At which biaxial strain in the (0001) plane does LaAlO3 (R-3c) reach a density of 6.21 g/cm³, within 0.01 g/cm³? PBE calculations in VASP 6.6.1 answer this. The calculations can be run at -0.8, 0, +0.8 and +1.6 % and at no other setting.

The first run, at 0 %, gives 6.37 g/cm³. Because stretching a crystal usually lowers its density, a value that is too high calls for +1.6 %. Result: 6.22 g/cm³. This lies within the tolerance. Done after two runs.